## Among crystals that contain strontium, a crystal with the wanted band gap

The band gap of 8 crystals that contain strontium is calculated one by one with PBEsol in VASP until one comes within 0.100 eV of 2.801 eV. The table below collects the formation energy of the candidates, as found in earlier calculations.

| candidate | formation energy (eV/atom) |
|---|---|
| Sr2AuC (Cmcm) | 0.2292 |
| Sr3ZrTiRuO9 (P3m1) | -2.8668 |
| SrCa2F6 (P-3m1) | -3.9539 |
| SrH2 (fluorite) | -0.5498 |
| Sr2SnPbO6 (P4/mmm) | -1.9888 |
| SrHfZn6Ge3 (P-6) | -0.2410 |
| Sr3TiO5 (I4/mcm) | -3.0370 |
| SrTiAl2O6 (I-42m) | -2.9351 |

Since earlier results for crystals that contain strontium show that those with a higher formation energy mostly have a smaller band gap, the formation energy of each candidate offered a guide to where its band gap would lie.

1. The first candidate is SrTiAl2O6, and its band gap comes out as 1.384 eV.
2. This is too low, so a crystal with a lower formation energy is next: SrCa2F6, whose formation energy is -3.9539 eV/atom. It gives 6.974 eV.
3. The last two results, joined by a straight line, point to a formation energy of about -3.1934 eV/atom. Running Sr3TiO5 (-3.0370 eV/atom), the nearest remaining, gives 2.978 eV.

Taken together, the results so far and the rule that guided the search place the formation energy of the wanted crystal between -3.0370 eV/atom and -2.9351 eV/atom. None of the candidates still untried falls within that interval, so the search ends here after three runs. The closest result was that of Sr3TiO5, at 2.978 eV.